## Screening crystals of three elements for a given maximum atomic spin moment

This search runs through 13 crystals of three elements one at a time, calculating the maximum atomic spin moment with PBEsol in GPAW 26.7.0, until one gives 2.68 μB within 0.10 μB.

From earlier calculations, the volume per atom is known for each candidate. The values are:

```
candidate                  volume per atom (Å³)
Mn3W3B4 (Amm2)                             9.98
V2MnCo (P4/mmm)                           11.61
NiCuPt (half-Heusler)                     14.30
VNiPd (P4/nmm)                            13.34
ScMn3S4 (R-3m)                            16.31
Li2VSe2 (P-4m2)                           20.75
ZrFe6Ge6 (P6/mmm)                         13.11
Cr2SbTe (P-6m2)                           19.79
CaRuO3 (cubic perovskite)                 11.52
MnZnTe2 (P4/mmm)                          22.44
BaMnAu2 (P4/mmm)                          22.03
MgFe2O4 (I4_1/amd)                        10.71
K3CrF6 (Fm-3m)                            16.46
```

Earlier results for crystals of three elements show that those with a larger volume per atom mostly have a larger maximum atomic spin moment. This guides the choice of candidates. For ZrFe6Ge6, the first candidate, the maximum atomic spin moment is 1.36 μB. The result falls short of the target. Next comes K3CrF6, whose volume per atom is larger at 16.46 Å³. Result: 2.69 μB. The crystal meets the criterion, so no further candidate is needed. Total: two runs.